**Matching a target lattice parameter a within crystals with the cubic perovskite structure**

Target: a lattice parameter a of 6.3103 Å, within 0.1000 Å. Candidates: 13 crystals with the cubic perovskite structure. Each is calculated in turn with PBE in VASP.

The mean atomic mass is available for all candidates. The table shows it.

| candidate | mean atomic mass (u) |
|---|---|
| RbSnCl3 | 62 |
| RbPbCl3 | 80 |
| AlSbO3 | 39 |
| CsPbI3 | 144 |
| KCaCl3 | 37 |
| BaPbO3 | 79 |
| BaSnO3 | 61 |
| KPbCl3 | 71 |
| KSnI3 | 108 |
| SnSiO3 | 39 |
| CaHfO3 | 53 |
| RbPbBr3 | 106 |
| CsPbCl3 | 89 |

The choice of candidates relies on earlier results for crystals with the cubic perovskite structure. There, the lattice parameter a mostly rises with the mean atomic mass. Those with a higher mean atomic mass mostly have a larger lattice parameter a.

The first candidate is RbSnCl3. Its lattice parameter a comes out as 5.5931 Å. The last result is too low. A crystal with a higher mean atomic mass is next. This is CsPbCl3, with a mean atomic mass of 89 u. It gives 5.7160 Å. Too low. The next pick is KSnI3, whose mean atomic mass is higher, at 108 u. It gives 6.2666 Å. This crystal is the one sought. The search ends after three runs.